### Tuning the in-plane stress of K2AgF4 (I4/mmm) by biaxial strain in the (110) plane

Target: in-plane stress of K2AgF4 (I4/mmm) equal to 0.44 GPa, within 0.08 GPa. The biaxial strain in the (110) plane needed is found from vdW-DF-C09 calculations in SIESTA 5.4.2. Only the settings -1.5, -0.75, +0.75 and +1.5 % are available for calculation.

Run 1, at -0.75 %: -0.41 GPa.

Result so far: too low. It is known that more stretching needs more tensile stress. Accordingly, +0.75 % was run next and gave 0.40 GPa.

The value is within the tolerance, and the search was stopped here, after two runs.